## Determination of the biaxial strain in the (001) plane that gave Al2Ru (Fddd) the wanted in-plane stress

At which biaxial strain in the (001) plane does the in-plane stress of Al2Ru (Fddd) come to -3.898 GPa, within 0.700 GPa? PBEsol calculations in the unnamed plane-wave code were used to find out. Only the settings -2, -1, +1 and +2 % were available for runs.

At -2 %, the initial run yielded -8.358 GPa. It was known that more stretching needs more tensile stress. As the current value was too low, the search moved to -1 %, which gave -3.944 GPa. This satisfied the target value, -3.898 GPa, within the tolerance. The search was stopped after two runs.